TiTaGe2 (Pmm2): vary biaxial strain in the (100) plane until the mean nearest-neighbour distance is 2.690 Å (tolerance 0.003 Å). Calculated with PBEsol using VASP. Runs are available only at -2, -1, 0, +1 and +2 %.

Start at +2 %. Result: 2.743 Å.

Because stretching a crystal usually moves its atoms apart, a value that is too high calls for a step toward 0 %. Run at 0 %: 2.704 Å.

A line through the last two results gives about -0.7 %. Nearest setting is -1 %, result 2.690 Å.

This is within the tolerance around the target of 2.690 Å, so the search ends here after three runs.